The formation energy of 10 crystals of space group Fm-3m that contain carbon is computed candidate by candidate at the PBEsol level in VASP until a value of -0.21 eV/atom within 0.02 eV/atom is obtained.

The volume per atom of each candidate, as known from earlier calculations, is listed in the following table.

| candidate | volume per atom (Å³) |
|---|---|
| Sc6In2CN | 17.762 |
| Ni6Cu2C | 10.173 |
| Zn2Ni6C | 10.418 |
| Y6AlGaC2 | 22.422 |
| Mg2Sc6C | 21.282 |
| In2Ni6C | 11.690 |
| MgMn6InC2 | 11.402 |
| MgSc6CdC2 | 18.782 |
| La6In2CN | 26.866 |
| Y6ZnGaC2 | 22.314 |

Earlier results for crystals of space group Fm-3m that contain carbon show that a larger volume per atom mostly goes with a lower formation energy, and this trend is used to guide the choice of candidates.

The first candidate, Y6ZnGaC2, yields a formation energy of -0.38 eV/atom. A smaller volume per atom is sought next because the value is too low, and MgSc6CdC2, with a volume per atom of 18.782 Å³, gives -0.41 eV/atom. This result for MgSc6CdC2 runs counter to the rule of thumb, so the volume per atom cannot be the sole determining factor. The search continues with the remaining candidates. A smaller volume per atom is sought next because the value is too low, and Sc6In2CN, with a volume per atom of 17.762 Å³, gives -0.99 eV/atom. The result for Sc6In2CN moves away from the target, contrary to the rule of thumb, indicating that volume per atom alone does not determine the outcome. The search is continued. A smaller volume per atom is sought next because the value is too low, and Zn2Ni6C, with a volume per atom of 10.418 Å³, gives -0.22 eV/atom. Zn2Ni6C meets the target of -0.21 eV/atom with -0.22 eV/atom, after four runs.